This search looks for the biaxial strain in its plane at which the effective hole mass of GaTe (single layer) comes to 1.54 mₑ, to within 0.01 mₑ. PBE calculations, run in FLEUR. The available settings are 0, +0.8, +1.6 and +2.4 %, and no others can be run.

Run 1: 0 %, result 1.78 mₑ. Run one sat at the edge of the available settings and came out too high. With one side left to search, +0.8 % is next. Result: 1.57 mₑ. Right direction, not far enough. Next run at +2.4 %: 1.25 mₑ. +0.8 % and +2.4 % bracket the target. Run at +1.6 % gives 1.54 mₑ. This result is close enough to 1.54 mₑ, and the search ends.